At which biaxial strain in the (001) plane does the volume per atom of Zr3TiO8 (I-42m) reach 11.184 Å³, within 0.020 Å³? We answer this with PET-MAD-S 1.6 calculations in UPET. The accessible settings are restricted to -0.8, 0, +0.8 and +1.6 %.

A first calculation at 0 % returns 11.068 Å³. +1.6 % is chosen next because the value is too low and stretching a crystal usually gives it more volume. This run gives 11.320 Å³.

Linear estimation from the two latest runs gives about +0.74 %. The nearest available setting is +0.8 %, which returns 11.194 Å³. The result is close enough to the target of 11.184 Å³, so no further runs are needed.